Tuning the biaxial strain in the (100) plane to reach a chosen in-plane stress for TaNbRu2 (P4/mmm)

The exercise asked at which biaxial strain in the (100) plane the in-plane stress of TaNbRu2 (P4/mmm) reached 12.208 GPa, within 1.000 GPa. Calculations with PBEsol in VASP were used to answer it. Calculations were limited to the settings -3, -1.5, +1.5 and +3 %.

The first run, at -1.5 %, gave -6.071 GPa. Given a value that was too low, and given that more stretching needs more tensile stress, the search moved to +1.5 %. The calculation returned 6.542 GPa.

A straight line through the last two runs reached the target at about +2.8 %. The nearest available setting was +3 %, which gave 12.690 GPa. With the result inside the tolerance around the target of 12.208 GPa, the search finished after three runs.

All runs from this exercise are collected in the following table in the order in which they were made.

| strain (%) | in-plane stress (GPa) |
|---|---|
| -1.5 | -6.071 |
| 1.5 | 6.542 |
| 3 | 12.690 |